Target: a formation energy of -2.6501 eV/atom within 0.1000 eV/atom, among 10 crystals of space group I4_1/amd. Each candidate is calculated in turn with PBEsol in VASP.

Known mean nearest-neighbour distances of the candidates, taken from earlier calculations, are listed below.

| candidate | mean nearest-neighbour distance (Å) |
|---|---|
| ThSiO4 | 1.77 |
| HfSnO4 | 1.97 |
| BaWO4 | 1.94 |
| SrO2 | 2.11 |
| MgHfN2 | 2.18 |
| YTaO4 | 1.92 |
| NiCu | 2.48 |
| CsReS4 | 2.39 |
| NbSe2 | 2.54 |
| CaCu2O2 | 1.92 |

Earlier results for crystals of space group I4_1/amd show that a larger mean nearest-neighbour distance mostly goes with a higher formation energy. This guides the choice of candidates. Candidate 1 is NiCu, with a formation energy of 0.0320 eV/atom. Above the target, so a smaller mean nearest-neighbour distance is tried next. YTaO4, at 1.92 Å, gives -3.2213 eV/atom. The last two results, joined linearly, point to a mean nearest-neighbour distance of about 2.02 Å. Of those left, HfSnO4 is closest (1.97 Å). Result -2.4622 eV/atom. Linear estimate for mean nearest-neighbour distance: about 1.96 Å. Next BaWO4, the nearest remaining at 1.94 Å: -2.6691 eV/atom. Match found after four runs: this crystal meets -2.6501 eV/atom within tolerance.